**Dependence of the in-plane stress of PbBi4Te7 (P-3m1) on biaxial strain in the (0001) plane**

We sought the biaxial strain in the (0001) plane at which the in-plane stress of PbBi4Te7 (P-3m1) reaches 0.46 GPa within 0.10 GPa, using PBE+D3(BJ) calculations in GPAW 26.7.0. Calculations are available only at the following settings: -1.5, -0.75, +0.75 and +1.5 %.

The search started at -0.75 % with a result of -0.49 GPa. Because more stretching needs more tensile stress, a value that is too low indicates on which side the target lies. The next run was therefore made at +1.5 % and yielded 0.91 GPa. A straight line through the last two runs reaches the target at about +0.78 %. The nearest available setting, +0.75 %, gives 0.47 GPa. This agrees with the target of 0.46 GPa within the tolerance, and the search ends after three runs.